Among 11 crystals that contain cadmium, we look for one whose shear modulus is 34.52 GPa, to within 1.00 GPa. Each candidate is calculated in turn with MACE-MPA-0, using MACE.

The table below lists the formation energy of each candidate, as known from earlier calculations.

```
candidate      structure  formation energy (eV/atom)
BaCd3Te4           Pm-3m                     -0.5385
Zn3Cd5S8              Cm                     -0.6959
Cd2AgAuSb2           R3m                     -0.0582
Zn4Cd2Te2SeS3         Cm                     -0.5804
Zn4CdO5               Cm                     -1.4706
ZnCdC2O6             R32                     -1.5476
Cd6SeS5            P-3m1                     -0.5037
Mg2ZnCd2O5            Cm                     -1.8587
Li6ZnCd             R-3m                     -0.1411
Cd5TeSeS3           Imm2                     -0.5946
BeCd5Se3S3          P3m1                     -0.6226
```

Earlier results for crystals that contain cadmium show that those with a higher formation energy mostly have a lower shear modulus. This guides the choice of the next candidate.

We begin with BaCd3Te4 and obtain 15.39 GPa. The value falls short, so we pick Zn4CdO5, whose formation energy is lower at -1.4706 eV/atom. It yields 34.51 GPa. This crystal is therefore the one we were looking for.